# Adjusting share of Cd replaced by Zn to reach a target mean nearest-neighbour distance for Cd2SeS (P-4m2)

At which share of Cd replaced by Zn does the mean nearest-neighbour distance of Cd2SeS (P-4m2) equal 2.40 Å, within 0.01 Å? PET-OMat-S calculations in UPET are used to answer this. Runs are available at 0, 25, 50, 75 and 100 % and at no intermediate or further settings.

The first run, at 25 %, gives 2.49 Å. Too high a value was obtained. With only one run the direction is unknown, so a second one is done at 75 %. It gives 2.43 Å. The direction was right, but a larger step is needed. At 100 %, the result is 2.40 Å. This meets the target within the tolerance. The search stops here, with three runs made in total.

The runs described above are listed in the following table in order of execution.

| share replaced (%) | mean nearest-neighbour distance (Å) |
|---|---|
| 25 | 2.49 |
| 75 | 2.43 |
| 100 | 2.40 |